## Searching crystals that contain bromine for a given volume per atom

Which of 17 crystals that contain bromine has a volume per atom of 21.69 Å³, within 0.90 Å³? The volume per atom is calculated with PET-OMat-S+D3(BJ) in UPET, one candidate at a time.

Known mean atomic masses of the candidates:

| candidate | mean atomic mass (u) |
|---|---|
| NbSe2Br2 (P-1) | 82.1 |
| CsPbBrCl2 (P4/mmm) | 98.2 |
| TiBrCl (P4/nmm) | 54.4 |
| Bi4AsTe4Br (C2/m) | 150.1 |
| RbCaIBr2 (Pmma) | 82.5 |
| Cs2Ag4IBrCl4 (Pm) | 87.2 |
| HgBr2 (Cmc2_1) | 120.1 |
| K5BrCl4 (R-3m) | 41.7 |
| Li6HS2Br (C2) | 18.7 |
| Zn2BrCl3 (P3m1) | 52.8 |
| BiSb3S4Br4 (Pm) | 85.2 |
| RbIn2AgBr8 (P-1) | 88.5 |
| Bi4AsSe4Br (C2/m) | 130.7 |
| Cs2ZnSnBr6 (I4/m) | 92.9 |
| In2IBr (C2/m) | 109.1 |
| Ti2BrN2Cl (R3m) | 39.9 |
| BiBr3 (C2/m) | 112.2 |

Among crystals that contain bromine, earlier results show a common trend: the higher the mean atomic mass, the larger the volume per atom, in most cases. This trend directs the search.

First, HgBr2 is calculated, with a volume per atom of 32.51 Å³. This is too high, so a crystal with a lower mean atomic mass is taken next: TiBrCl, with 54.4 u. It gives 21.74 Å³. Since this value is within the tolerance of the target, the crystal is the one sought, found after two runs.